Reaching a wanted minimum optical phonon frequency in AlGa (P4/mmm): a scan of the pressure

The aim is to find the pressure at which the minimum optical phonon frequency of AlGa (P4/mmm) reaches 141 cm⁻¹, within 2 cm⁻¹. Calculations with PBE in VASP 6.6.1 are used to answer this. At settings other than 0, 2, 4, 6 and 8 GPa, no runs could be done.

Starting at 0 GPa gives a value of 121 cm⁻¹. With the first run at the limit of the range and its value too low, only the settings on the far side were left to try. 2 GPa came next and gave 133 cm⁻¹. A linear estimate from the last two runs puts the target at about 3.3 GPa, so the next run is at 4 GPa, the nearest setting available. It gives 142 cm⁻¹. This meets the target within the tolerance, which ended the search.